The question addressed here is which of 12 crystals that contain lithium reaches an elastic constant C33 of 161 GPa, allowing a deviation of 6 GPa. Candidates were calculated singly with PET-OMat-S in UPET.

For each candidate, the mean nearest-neighbour distance has already been calculated. These values are collected below.

| candidate | structure | mean nearest-neighbour distance (Å) |
|---|---|---|
| Li3PdRu3O8 | R-3m | 2.082 |
| Li2VS2 | P-4m2 | 2.424 |
| LiTaNCl | P-6m2 | 2.338 |
| LiLaAg | P-6m2 | 2.969 |
| Li2FeCoAs2 | P-4m2 | 2.457 |
| NaLiHg2Te2 | P-3m1 | 3.135 |
| Li8TaO6 | R-3 | 1.936 |
| LiAu2 | CdI2 type | 2.695 |
| K5LiSe3 | P-62m | 2.954 |
| Li2AgN | P4/mmm | 1.991 |
| Li5BrCl4 | I4/mmm | 2.535 |
| Li2Mg4NiPt | R-3m | 2.743 |

Within crystals that contain lithium, the mean nearest-neighbour distance and the elastic constant C33 have mostly moved in opposite directions in earlier results, those with a larger mean nearest-neighbour distance having a lower elastic constant C33. The next candidate is chosen accordingly. The first candidate is Li5BrCl4, whose elastic constant C33 comes out as 47 GPa. To raise the result, a candidate with a smaller mean nearest-neighbour distance is needed. Li8TaO6, at 1.936 Å, gives 162 GPa. The result falls within the tolerance, so this crystal is the one that was looked for, and the search ends after two runs.